### Cohesive energy across crystals of two elements: search for a target value

Goal: a cohesive energy of 2.93 eV/atom (tolerance 0.10 eV/atom) among 13 crystals of two elements. Method: r2SCAN in VASP, one candidate per run. The geometries come from a prior relaxation with HSE06. The candidates and their known mean atomic mass are as follows.

| candidate | structure | mean atomic mass (u) |
|---|---|---|
| ZnO | wurtzite | 40.69 |
| MgSe | rock salt | 51.64 |
| CdS | zinc blende | 72.23 |
| BaO | NiAs type | 76.66 |
| MgTe | rock salt | 75.95 |
| InI | Cmcm | 120.86 |
| SrO | NiAs type | 51.81 |
| CdS | rock salt | 72.23 |
| Cu3P | ReO3 type | 55.40 |
| ZnS | wurtzite | 48.72 |
| BaO2 | I4/mmm | 56.44 |
| GaSb | zinc blende | 95.74 |
| SiC | wurtzite | 20.05 |

Among crystals of two elements, earlier results indicate that a higher mean atomic mass usually comes with a lower cohesive energy. This tells me which candidate to try. Starting candidate: BaO2, result 4.64 eV/atom. The result is above the target. Next came GaSb, with a higher mean atomic mass of 95.74 u, which gave 2.92 eV/atom. This is the crystal the search was meant to find, and no further candidates need checking.